Which of the crystals of space group Cmmm has the wanted Fermi velocity

Problem: which of 8 crystals of space group Cmmm has a Fermi velocity of 12.280 ×10⁵ m/s, to within 0.200 ×10⁵ m/s? We calculate the Fermi velocity with LDA in Quantum ESPRESSO, one candidate at a time.

The table lists the mean atomic mass of the candidates, which is known in advance.

```
candidate,mean atomic mass (u)
Fe3Co,56.62
TaMo,138.45
NbMo,94.43
NbSi,60.50
Mn3Co,55.94
Ni2CuRh,70.96
TaW,182.39
AgAuSb2,137.09
```

Among crystals of space group Cmmm, a higher mean atomic mass has so far mostly gone with a higher Fermi velocity. This guides the choice of the next candidate.

The first candidate is NbSi, and its Fermi velocity comes out as 7.260 ×10⁵ m/s.

With the value too low, the next choice is AgAuSb2, which has a higher mean atomic mass of 137.09 u and gives 12.161 ×10⁵ m/s.

That makes it the crystal we set out to find.